Target: a strain normal to the plane of 0.18 % for BaS (rock salt), within 0.04 %. Variable: biaxial strain in the (001) plane. Method: r2SCAN in VASP. Only the following settings are available: -1, -0.5, +0.5 and +1 %.

First run: +0.5 %, giving −0.18 %. Because a crystal that is stretched in a plane usually gets thinner across it and the current value is too low, the next setting to try is −0.5 %. This yields 0.18 %. The tolerance is met. The search stops here.